We ask which of 14 crystals of three elements has a formation energy of -1.0207 eV/atom, within 0.1000 eV/atom. The formation energy is calculated with MACE-MPA-0+D3(BJ) in MACE, one candidate at a time.

As a starting point, the following table gives the volume per atom of each candidate, taken from earlier calculations.

| candidate | volume per atom (Å³) |
|---|---|
| Cu2SO4 (P2/c) | 13.247 |
| LiBrO3 (R3m) | 16.577 |
| Lu3NbO7 (Pnma) | 12.677 |
| GaIn3Se4 (Cm) | 28.892 |
| CuSiO3 (Ibam) | 11.508 |
| BaGeO3 (R32) | 14.635 |
| Al2SeS (P-3m1) | 23.125 |
| Bi2Te2S (R3m) | 30.818 |
| MgHf2O5 (Cmcm) | 13.325 |
| GaIn3As4 (Pm) | 27.331 |
| CsZnCl3 (cubic perovskite) | 24.918 |
| ZrPtS4 (P3m1) | 20.580 |
| AlHO2 (Pnnm) | 6.993 |
| NbInO4 (Pban) | 11.615 |

Earlier results for crystals of three elements show that those with a larger volume per atom mostly have a higher formation energy. This trend guides the choice among the candidates.

1. For NbInO4, the first candidate, the calculated formation energy is -2.3015 eV/atom.
2. Since the value is too low, we move to a crystal with a larger volume per atom, namely ZrPtS4 at 20.580 Å³. Its result is -1.0155 eV/atom.

That crystal meets the target within the tolerance, so the search concludes here, having taken two runs.